This search looks for the biaxial strain in the (001) plane that gives CdHgTeS (Pmm2) a mean nearest-neighbour distance of 2.7046 Å, within 0.0006 Å. Each run is a calculation with PBE in CP2K. The calculations could be run only at -1, -0.5, 0, +0.5 and +1 %.

We start at 0 %. The result is 2.7078 Å. A known effect guides the next step: stretching a crystal usually moves its atoms apart. The value so far is too high. So the search moves to −0.5 %. That run gives 2.7050 Å. That counts as a match for 2.7046 Å. The search stops after two runs.